For Zn3Al2Pd3 (Pmm2), we want a volume per atom of 14.418 Å³ (within 0.060 Å³) and ask which pressure gives it. Calculations with PBE in GPAW were used to find out. The runs were limited to 0, 3, 6, 9 and 12 GPa, so no other settings were available to us.

The first run, at 0 GPa, gives 14.737 Å³. Our current value is too high. From physics we expect that pressure lowers the volume per atom. Following that, we chose 3 GPa, and it gave 14.403 Å³. We stopped here, since this result is within the tolerance. In total the search took two runs. To hit 14.418 Å³ exactly, interpolation between the runs suggests a setting of about 2.87 GPa.